We want to find the share of As replaced by P at which AlGa3SbAs3 (Pmm2) has a Young's modulus of 87.09 GPa, give or take 0.90 GPa. The runs use GFN1-xTB in tblite 0.8.0. For this question the available settings are 0, 33.3, 66.7 and 100 %. Intermediate values cannot be run.

The first run, at 33.3 %, gives 75.23 GPa. The value is below the target. With only one point we cannot tell the direction, so we try 0 % next and get 69.63 GPa. That took us further from the target, so the next run is at 66.7 % instead, giving 81.09 GPa. Still short of the target, though the direction is right. A run at 100 % gives 87.42 GPa. This meets the target of 87.09 GPa within the tolerance, so no further runs are needed.